**Searching crystals that contain zirconium for a target Young's modulus**

The target is a Young's modulus of 244 GPa, with a tolerance of 10 GPa. There are 14 crystals that contain zirconium to choose from. Each Young's modulus comes from a PBEsol calculation in the unnamed plane-wave code. The following values of the volume per atom were calculated earlier. There is one per candidate.

<table>
<tr><th>candidate</th><th>structure</th><th>volume per atom (Å³)</th></tr>
<tr><td>Zr3HfAl2C2</td><td>P3m1</td><td>16.8</td></tr>
<tr><td>Zr2TaC2N</td><td>P-3m1</td><td>11.8</td></tr>
<tr><td>ZrHfAlN3</td><td>I4mm</td><td>10.7</td></tr>
<tr><td>Mg2ZrTi3O10</td><td>Cm</td><td>11.8</td></tr>
<tr><td>Ba2ZrPbO6</td><td>Fm-3m</td><td>15.1</td></tr>
<tr><td>Zr3TiNb2N6</td><td>C2/m</td><td>11.0</td></tr>
<tr><td>Zr3Si3N8</td><td>R3</td><td>11.6</td></tr>
<tr><td>ZrS2</td><td>P2_1/c</td><td>19.9</td></tr>
<tr><td>ZrTi5O6</td><td>P-62m</td><td>10.4</td></tr>
<tr><td>Ba2ZrPdO6</td><td>Fm-3m</td><td>13.4</td></tr>
<tr><td>ZrO2</td><td>Pbca</td><td>13.2</td></tr>
<tr><td>Zr2TiTaN4</td><td>P4/mmm</td><td>10.9</td></tr>
<tr><td>La2ZrPbO6</td><td>R-3</td><td>16.1</td></tr>
<tr><td>ZrTa3C4</td><td>Pmmm</td><td>11.3</td></tr>
</table>

Among crystals that contain zirconium, a larger volume per atom usually goes with a lower Young's modulus. The search uses this to pick the next candidate.

1. First, ZrS2 is calculated. It gives 98 GPa.
2. The value is too low. The next crystal, Zr3HfAl2C2, has a smaller volume per atom of 16.8 Å³. The result is 241 GPa.

This crystal meets the target. No further candidates were checked.